This section looks for an effective hole mass of 2.082 mₑ, within 0.040 mₑ, among 11 crystals that contain selenium. We compute the effective hole mass of each candidate separately, with rVV10 in the unnamed plane-wave code.

Earlier calculations give the minimum direct gap of each candidate. The table lists these values.

```
candidate	structure	minimum direct gap (eV)
H4SeCN2	P-42_1m	3.297
Sc3BiTe2Se4	Cm	0.877
Se2C	Pnma	1.925
Ge7SnSe8	Cm	0.879
Ge7SnSe7S	Pm	0.774
Pb4Te2SeS	Pm	0.576
Ge4TeSe2S	Pm	0.735
InSbSe3	R3m	0.575
H16Se2C11	P-1	1.369
WMo3Te7Se	P3m1	0.728
La2SeCl2F2	R-3m	2.482
```

Among crystals that contain selenium, earlier results link a larger minimum direct gap to a larger effective hole mass in most cases. This guides the search. First comes H16Se2C11. Its result is 1.474 mₑ. The result is too low. We turn to a larger minimum direct gap and choose La2SeCl2F2 (2.482 eV). It yields 0.975 mₑ. The result for La2SeCl2F2 moved away from the target. This goes against the rule of thumb. So the minimum direct gap is not all that counts. The search goes on. Since the result is too low, H4SeCN2 comes next. Its minimum direct gap of 3.297 eV is larger. The calculation gives 2.084 mₑ. This is the crystal that was looked for. The search took three runs.